Selection of a candidate from crystals that contain indium on the basis of estimated Vickers hardness

Which of 11 crystals that contain indium has an estimated Vickers hardness of 5.20 GPa within 0.08 GPa? To answer this, candidates were calculated one after another using PBEsol as implemented in the unnamed code.

The formation energy of each candidate, as known from earlier calculations, is listed in the table below.

```json
[
  {"candidate": "AlInSbAs", "structure": "P3m1", "formation energy (eV/atom)": -0.172},
  {"candidate": "InAs", "structure": "zinc blende", "formation energy (eV/atom)": -0.197},
  {"candidate": "GaIn6As7", "structure": "R3", "formation energy (eV/atom)": -0.208},
  {"candidate": "AlGaInSb3", "structure": "Cm", "formation energy (eV/atom)": -0.098},
  {"candidate": "GaIn5P6", "structure": "P3m1", "formation energy (eV/atom)": -0.215},
  {"candidate": "GaIn6Sb7", "structure": "R3", "formation energy (eV/atom)": -0.078},
  {"candidate": "In4Sb3P", "structure": "P-43m", "formation energy (eV/atom)": -0.074},
  {"candidate": "GaIn6P7", "structure": "R3", "formation energy (eV/atom)": -0.233},
  {"candidate": "InSb", "structure": "zinc blende", "formation energy (eV/atom)": -0.076},
  {"candidate": "Ga2In5Sb7", "structure": "R3m", "formation energy (eV/atom)": -0.066},
  {"candidate": "In6BSb7", "structure": "R3", "formation energy (eV/atom)": 0.041}
]
```

Among crystals that contain indium, a higher formation energy has in earlier results mostly gone with a lower estimated Vickers hardness. The selection of candidates was guided accordingly. The first candidate is Ga2In5Sb7, for which the estimated Vickers hardness comes out at 3.21 GPa. As the result falls short of the target, we turned to GaIn6P7, whose formation energy is lower (−0.233 eV/atom). The calculated value is 5.21 GPa. This crystal meets the requirement, and no further candidates were examined.